## Control of the biaxial strain in the (001) plane to set the volume per atom of Y3Au3Sb4 (I-43d)

We determine the biaxial strain in the (001) plane at which the volume per atom of Y3Au3Sb4 (I-43d) reaches 23.64 Å³ within 0.07 Å³, using r2SCAN calculations in VASP. Calculations are available only at the following settings: -2.4, -1.2, 0, +1.2 and +2.4 %.

Starting at +2.4 %, the calculation returns 25.01 Å³. It is known that stretching a crystal usually gives it more volume. As the value so far is too high, the search moves to +1.2 %, which gives 24.65 Å³. From a straight line through the last two runs, the target lies at about -2.2 %. The run at -2.4 %, the closest available setting, gives 23.64 Å³. This meets the target of 23.64 Å³ within tolerance, and the search stops.

All runs described above are listed below in the order performed.

| strain (%) | volume per atom (Å³) |
|---|---|
| 2.4 | 25.01 |
| 1.2 | 24.65 |
| -2.4 | 23.64 |